# A wanted density of states near the Fermi level for Rh (fcc), reached by changing the share of Rh replaced by Ag

At which share of Rh replaced by Ag does the density of states near the Fermi level of Rh (fcc) come to 1.32 states/eV per atom? The tolerance is 0.01 states/eV per atom. Runs are done with PBEsol in VASP. Calculations can be done for 0, 50, 75 and 100 % and for no other settings.

Run 1, at 100 %: 0.29 states/eV per atom. Run one was at an extreme setting. The value was below the target. Only one direction is left to search. 75 % was tried next. Result: 0.77 states/eV per atom. The last two points on a straight line give about 46 % for the target. The run goes to 50 %, the nearest option, and gives 1.28 states/eV per atom. The value moved toward the target but did not reach it. 0 %, further on, gives 1.35 states/eV per atom. Result: no available setting fits. The target of 1.32 states/eV per atom falls between 0 % and 50 %. Neither result is within the tolerance. Best result: 0 %, with 1.35 states/eV per atom. A straight line between the two would hit the target near 21 %.